### Mean nearest-neighbour distance of CdF2 (single layer) as a function of strain along a shortest lattice vector under uniaxial stress

This section describes a search for the strain along a shortest lattice vector under uniaxial stress that brings the mean nearest-neighbour distance of CdF2 (single layer) to 2.303 Å, within a tolerance of 0.001 Å. All runs used RPBE in SIESTA 5.4.2. The setting can take only the values 0, +0.8, +1.6 and +3.2 %, and no other values were available for the calculations.

The first run, at 0 %, gives 2.314 Å.

Because the first run was made at an extreme setting and its value came out too high, the search can move in one direction only. With +0.8 %, the result is 2.309 Å.

A straight line through the last two runs reaches the target at about +1.76 %. The nearest available setting is +1.6 %, which gives 2.303 Å.

This is within the tolerance, so the search is complete.